Among 11 crystals that contain niobium, I searched for one with a mean nearest-neighbour distance of 2.52 Å, within 0.03 Å. The calculations used PET-MAD-S 1.6+D3(BJ) in UPET 0.3.1, one candidate per run. The candidates and their known mean atomic mass:

| candidate | structure | mean atomic mass (u) |
|---|---|---|
| Nb4SiTe4 | Pbam | 101 |
| KNbS3 | R3m | 46 |
| K2TaNbO6 | Pm | 45 |
| TaNbO5 | Pmn2_1 | 51 |
| NbN | I4_1md | 53 |
| NbAs | I4_1md | 84 |
| K2TaNbO6 | P4/mmm | 45 |
| TaNbO5 | Pm | 51 |
| Ba2LaNbO6 | C2/m | 60 |
| LuNbO4 | P-4m2 | 55 |
| NbBr4 | C2/m | 83 |

I went by a trend seen in earlier results for crystals that contain niobium. Those with a higher mean atomic mass mostly have a larger mean nearest-neighbour distance.

1. Ba2LaNbO6 came first. Its mean nearest-neighbour distance is 2.17 Å.
2. The value is too low. Next came NbBr4, with a higher mean atomic mass of 83 u. That gives 2.53 Å.

That matches the target of 2.52 Å. The search ends with this crystal, after two runs.